At which biaxial strain in the (0001) plane does the density of WSe2 (P6_3/mmc) reach 9.831 g/cm³, within 0.020 g/cm³? Answered by LDA calculations in GPAW. Only -1.6, -0.8, 0, +0.8 and +1.6 % are available as settings.

First run at 0 %: 9.717 g/cm³. So far the value is too low. It is known that stretching a crystal usually lowers its density, so the next run uses -1.6 % and gives 9.961 g/cm³.

A straight line through the last two runs reaches the target near -0.75 %. The nearest available setting is -0.8 %, which gives 9.837 g/cm³. The target of 9.831 g/cm³ is met within tolerance, so the search stops here.

The runs are collected in the table below, earliest first.

| strain (%) | density (g/cm³) |
|---|---|
| 0 | 9.717 |
| -1.6 | 9.961 |
| -0.8 | 9.837 |